Candidate by candidate, HSEsol calculations in the unnamed code test 10 crystals that contain lithium for a minimum direct gap within 0.100 eV of 4.657 eV. The atomic positions and cell shapes are relaxed beforehand with PBEsol.

The mean atomic mass of every candidate is already known, as the table below lists.

\begin{tabular}{lrr}
\hline
candidate & structure & mean atomic mass (u) \\
\hline
Li2O & Pn-3m & 10.0 \\
LiBeN & P2\_1/c & 10.0 \\
Na2Li2AsBr & R3m & 35.8 \\
LiAlO2 & R-3m & 16.5 \\
Li2YInO4 & I-4m2 & 35.2 \\
Li3NbS4 & P-43m & 30.2 \\
LiCuB2C2 & P-3m1 & 19.4 \\
Rb2Li2AsBr & R3m & 56.6 \\
KLiO & I4/mmm & 20.7 \\
Li3SbO4 & I4/mmm & 25.8 \\
\hline
\end{tabular}

For crystals that contain lithium, earlier results link the two properties in opposite directions: where the mean atomic mass is higher, the minimum direct gap is mostly smaller. That pattern steers the search.

1. The search starts with Rb2Li2AsBr. Its minimum direct gap is 0.934 eV.
2. That is too low, so we pick a crystal with a lower mean atomic mass: Na2Li2AsBr, with 35.8 u. It gives 0.595 eV.
3. Here the rule of thumb fails: Na2Li2AsBr lands further from the target, and the mean atomic mass proves only a rough guide. The search continues. Since the value lies below the target, we choose Li2O for its lower mean atomic mass, 10.0 u. Its result is 4.636 eV.

This is the crystal the search is after, found after three runs.